Step by step: choosing the biaxial strain in the (001) plane for a wanted density in LuAu (CsCl type)

Using PBE+D3(BJ) in VASP, we will search for the biaxial strain in the (001) plane at which the density of LuAu (CsCl type) comes to 14.1 g/cm³, allowing a deviation of 0.1 g/cm³. Before you choose, check which settings are available. The calculations exist only for -1.5, 0, +1.5 and +3 %.

Starting at 0 %, the result is 14.5 g/cm³.

So far the value is too high. Since stretching a crystal usually lowers its density, the next setting should lie on the side this points to, so we try +1.5 %. It gives 14.3 g/cm³.

Using a straight line through the two latest results, the estimate is about +3.0 %. The closest setting we can use is +3 %, and it yields 14.1 g/cm³.

Since this lies within the tolerance, no further runs are needed.